Among 8 films that contain arsenic, we want one with an electron affinity of 3.997 eV, give or take 0.030 eV. The calculations use vdW-DF in SIESTA 5.4.2 and treat one candidate per run. The relaxation of the structures was carried out with PBE, before the calculations reported here.

For each candidate, the band gap is already available from earlier calculations. The values are as follows.

```
candidate          crystal structure                    film  band gap (eV)
Al3Ga2As5(100)                     –  8 Å, As at the surface          1.353
Al5As2N3(100)                  I-4m2                   3.5 Å          0.379
Al6Ga4Sb5As5(100)                  –  8 Å, Sb at the surface          0.764
Al6Ga4As5P5(100)                   –   8 Å, P at the surface          1.424
PbSbAsO6(11-20)                 P312                  10.4 Å          2.452
Li3As(110)                     Fm-3m                  10.8 Å          1.108
Ga2In3As4P(11-20)                R3m                   8.4 Å          1.046
AlGa4As5(010)                     Cm                   4.1 Å          1.750
```

Among films that contain arsenic, a larger band gap has mostly gone with a larger electron affinity in earlier results, and the search uses this to choose the next candidate.

The search begins with Al6Ga4Sb5As5(100), whose electron affinity is 3.786 eV. Too low, so we choose a larger band gap. The next candidate is Ga2In3As4P(11-20) (1.046 eV), which gives 4.003 eV. Its result is within the tolerance, so the search stops here with this crystal as the answer.